For CsO (Immm), the lattice parameter c should come to 7.0157 Å, within 0.0200 Å. Calculations with PBEsol in the unnamed code determine the share of Cs replaced by Rb needed. Calculations are available only at the following settings: 0, 16.7, 50, 83.3 and 100 %.

At 83.3 %, the result is 7.0862 Å. The result exceeds the target. A second run at 100 %, needed to find the direction, yields 7.0093 Å. This lies within the tolerance of the target, so the search ends after two runs.